At which biaxial strain in the (10-10) plane does the volume per atom of ZnS (P6_3mc) reach 19.52 Å³, within 0.04 Å³? This is answered by calculations with PBEsol in VASP 6.6.1. Only the settings -0.8, 0, +0.8 and +1.6 % can be computed.

The search starts at +1.6 %. The result there is 19.60 Å³. Result so far: too high. Physical basis for the next step: stretching a crystal usually gives it more volume. Next setting: 0 %, giving 19.24 Å³. The results at 0 % and +1.6 % bracket the target. A run at +0.8 %, between them, gives 19.42 Å³. Results for the neighbouring settings +0.8 % and +1.6 % enclose the target of 19.52 Å³, but no available setting lies within the tolerance. The best result is that of +1.6 %: 19.60 Å³. A linear estimate places the target at about +1.24 %.